Matching a wanted ionisation energy within films that contain oxygen

Which of these 12 films that contain oxygen has an ionisation energy of 9.31 eV, within 0.20 eV? We calculate the ionisation energy one candidate at a time with PBE in VASP.

We already have the mean nearest-neighbour distance for all candidates from earlier work, as follows.

```
candidate       crystal structure                    film  mean nearest-neighbour distance (Å)
MgPbO2(100)                P4/nmm                   9.6 Å                                2.103
Bi2SeO2(101)               I4/mmm                   3.7 Å                                2.299
Rb2O(10-11)                  R-3m                  14.6 Å                                2.732
Sr2ZrHfO6(100)               I4/m                   8.7 Å                                2.125
CO2(100)                 P4_12_12                   8.2 Å                                1.314
AlBiO3(100)                  C2/m                  11.8 Å                                1.966
Ta2O5(100)                   Pmmn                   9.7 Å                                1.915
Ge3SO5(001)                     –  11 Å, S at the surface                                1.797
LiNiO2(100)                  C2/m                   4.8 Å                                1.846
CaHfTeO2(100)                I4mm                   7.6 Å                                2.240
BaFe2P2O8(100)                P-1                   4.0 Å                                1.704
ZnSnO3(001)                  C2/m                  23.0 Å                                1.998
```

For films that contain oxygen, past results suggest that a lower ionisation energy usually comes with a larger mean nearest-neighbour distance. We pick candidates with that in mind.

First up is BaFe2P2O8(100), with an ionisation energy of 4.87 eV. That is too low, so we moved to a crystal with a smaller mean nearest-neighbour distance: CO2(100), at 1.314 Å. It gives 9.36 eV. With that, we have found the crystal we wanted, and no further candidates need checking.